The target is a density of states near the Fermi level of 0.89 states/eV per atom, within 0.02 states/eV per atom. There are 9 films that contain lanthanum to choose from. Each is calculated in turn with PBE in VASP 6.6.1. For each candidate, earlier calculations provide the mean nearest-neighbour distance. These values are given in the table.

| candidate | crystal structure | film | mean nearest-neighbour distance (Å) |
|---|---|---|---|
| LaZnNi(10-10) | P-62m | 12.6 Å | 2.709 |
| La2GaCo2Si(100) | – | 8 Å, Ga at the surface | 2.479 |
| LaSbTe(100) | P4/nmm | 11.1 Å | 3.147 |
| LaPtGe(110) | I4_1md | 4.6 Å | 2.592 |
| LaY(10-10) | R-3m | 7.4 Å | 3.465 |
| LaIrSi3(100) | I4mm | 8.6 Å | 2.533 |
| LaC2(001) | I4/mmm | 6.6 Å | 1.697 |
| LaNi2B2C(100) | I4/mmm | 5.7 Å | 1.862 |
| LaAl2Pb2(10-11) | P-3m1 | 3.6 Å | 2.955 |

Among films that contain lanthanum, a larger mean nearest-neighbour distance mostly goes with a higher density of states near the Fermi level. This follows from earlier results and guides the search.

We start with LaZnNi(10-10), which gives 0.83 states/eV per atom.

The value falls short of the target. LaAl2Pb2(10-11), whose mean nearest-neighbour distance is larger at 2.955 Å, is calculated next. It gives 0.90 states/eV per atom.

The value fits the target within the tolerance. The search ends after two runs.